At which share of Na replaced by Li does the volume per atom of Na5ReO6 (C2/m) reach 12.5 Å³, within 0.2 Å³? We answer this with SevenNet-0 calculations in SevenNet 0.13.0. The choice is limited to 0, 40, 80 and 100 %, the only settings at which runs can be made.

A first run at 100 % gives 9.0 Å³. The first result, taken at an end of the range, was too low. That leaves settings on one side only, so we go on with 80 %, which yields 9.8 Å³.

Draw a straight line through the last two results: it hits the target near 13 %. The nearest setting we can use is 0 %, and it gives 12.5 Å³. That is close enough to 12.5 Å³, so we stop.